This entry tracks a search for the biaxial strain in the (0001) plane that brings the mean nearest-neighbour distance of ScZn4InO7 (P6_3/mmc) to 1.990 Å, within 0.001 Å, using r2SCAN calculations in VASP. Bear in mind that we can only look at 0, +1, +2 and +3 %, since those are the settings for which runs can be done here.

At 0 %, the starting point, the result is 1.986 Å. The value so far is too low. Since stretching a crystal usually moves its atoms apart, the next setting to try is +1 %, which gives 1.991 Å. That meets the target within the tolerance, which ends the search after two runs. To hit 1.990 Å exactly, interpolation between the runs suggests a setting of about +0.80 %.